### Finding the thickness of a film with (100) faces at which YSc2InN4 (I4/mmm) reaches a target ionisation energy

At which thickness of a film with (100) faces does the ionisation energy of YSc2InN4 (I4/mmm) come to 3.571 eV, within 0.010 eV? This was determined from r2SCAN calculations in VASP 6.6.1. Only the settings 4.6, 7, 9.3 and 11.6 Å are accessible in the present set of runs.

A first calculation at 11.6 Å results in 3.867 eV.

9.3 Å was tried next, because the first run, made at the end of the range of settings, gave a value that was too high and left candidates on one side only. It gave 3.790 eV.

That step was correct in direction but too short. At 7 Å, further on, the result is 3.778 eV.

The last step went in the right direction but not far enough, so we continued to 4.6 Å, which gives 3.576 eV.

This lies within the tolerance, and the search for 3.571 eV ended after four runs.